I wanted to know at which biaxial strain in the (010) plane the in-plane stress of Ti2VSi3 (Amm2) would come to -1.55 GPa, within 0.20 GPa. This was worked out with AM05 calculations in VASP. The only settings at which runs could be carried out were -1, -0.5, +0.5 and +1 %.

At +0.5 %, the first calculation gave 1.15 GPa.

At this point the value was too high. From physics, more stretching needs more tensile stress. Following this, -1 % was run next and gave -2.30 GPa.

A linear estimate based on the last two runs gave about -0.67 %. The run at the nearest available setting, -0.5 %, gave -1.12 GPa.

In the end no available setting worked. The target, -1.55 GPa, was between the values from -1 % and -0.5 %, and both missed the tolerance. The best of these was -0.5 % at -1.12 GPa. A linear fit between the two results suggested about -0.68 %.